From a set of 14 crystals of space group P3m1, a crystal with a minimum direct gap of 1.6 eV, within 0.1 eV, is to be found. For this, HSE06@PBE calculations in GPAW are carried out on one candidate after another. The crystal structures had been relaxed with r2SCAN beforehand.

The candidates are listed below together with their mean atomic mass, which is known in advance.

```
candidate,mean atomic mass (u)
AlBPN,20.7
NaAgBr2,72.7
ZnCd7Se8,92.8
Al2InBN4,29.5
AlIn2P3,58.3
Al2Ga4As3P3,54.2
Ge2SnTe2Se,99.7
GeC,42.3
HgPbSe2,141.4
MgCd2HgS4,72.2
Al5BN6,19.1
MgZn2O3,33.8
AlGaInP3,50.7
ZnCdHgTe3,126.9
```

Earlier results show a trend for crystals of space group P3m1: those with a higher mean atomic mass mostly have a smaller minimum direct gap. Candidates are chosen with this in mind. The first calculation concerns Al2InBN4. Its minimum direct gap comes out at 2.4 eV. Since the value exceeds the target, the next candidate should have a higher mean atomic mass. The calculation for AlGaInP3, whose mean atomic mass is 50.7 u, gives 1.9 eV. Joining the last two results by a straight line places the target near a mean atomic mass of 63.4 u. Among the candidates left, AlIn2P3 (58.3 u) is the closest, and its calculation yields 1.9 eV. The result lies above the target. Moving to a higher mean atomic mass, the next candidate is MgCd2HgS4 (72.2 u), which gives 1.7 eV. This crystal is therefore the one sought, and the search ends here.